# Search for a given maximum atomic spin moment in crystals of space group Imm2

The search covers 9 crystals of space group Imm2 for a maximum atomic spin moment of 2.77 μB, within 0.06 μB. Each candidate is run separately with revTPSS in VASP. Before these calculations, the crystal structures had been relaxed with PBEsol.

From earlier calculations, the candidates have the following densities of states near the Fermi level:

```
candidate   DOS within 0.2 eV of the Fermi level (states/eV per atom)
FeCoPd                                                           1.02
CoNiCu2                                                          0.62
CoCu3                                                            0.84
CoAg3                                                            0.62
CoRu3                                                            0.99
FeCoPt                                                           1.04
K2OsBr2Cl4                                                       0.54
BaSrRu2O6                                                        0.32
SrRu2PbO6                                                        0.40
```

For crystals of space group Imm2, earlier results suggest that the maximum atomic spin moment is mostly larger where the density of states near the Fermi level is higher, so the choice follows the density of states near the Fermi level.

First candidate: K2OsBr2Cl4, with a maximum atomic spin moment of 1.45 μB. The result is too low. Next comes FeCoPt, whose density of states near the Fermi level is higher (1.04 states/eV per atom). It gives 2.78 μB. This is the crystal that was wanted, and the search ends.